### Selecting a crystal by lattice parameter a from a set of crystals with the wurtzite structure

Which of 9 crystals with the wurtzite structure has a lattice parameter a of 3.1852 Å, to within 0.0500 Å? We calculate the lattice parameter a for one candidate at a time, using PET-MAD-S 1.6 in UPET 0.3.1. For each candidate we already know the mean atomic mass, as shown in the following table.

\begin{tabular}{lr}
\hline
candidate & mean atomic mass (u) \\
\hline
CuSe & 71.26 \\
InAs & 94.87 \\
SiSn & 73.40 \\
SiC & 20.05 \\
CdSe & 95.69 \\
HgSe & 139.78 \\
CdAs & 93.67 \\
BP & 20.89 \\
InSb & 118.29 \\
\hline
\end{tabular}

For crystals with the wurtzite structure, earlier results indicate that mean atomic mass and lattice parameter a mostly rise together: those with a higher mean atomic mass tend to have a larger lattice parameter a. We let this steer the search.

Beginning with CdAs, we find 4.0095 Å. This is too high, so we turn to a crystal with a lower mean atomic mass: BP, whose mean atomic mass is 20.89 u. It gives 3.1960 Å. This is the crystal we were looking for, and it took two runs to find it.